Finding the biaxial strain in the (0001) plane that gives CoIrRu2 (P3m1) the density we want

You wanted to know at which biaxial strain in the (0001) plane CoIrRu2 (P3m1) has a density of 13.85 g/cm³, to within 0.03 g/cm³. I ran MACE-MPA-0 in MACE at several settings to find out. Only -1, 0, +1 and +2 % are available as settings for these runs.

The run at 0 % came first, with 14.04 g/cm³. With the current value too high, and given that stretching a crystal usually lowers its density, the sensible next step was +1 %. It produced 13.85 g/cm³. This lands close enough to the target of 13.85 g/cm³, and the search ended after two runs.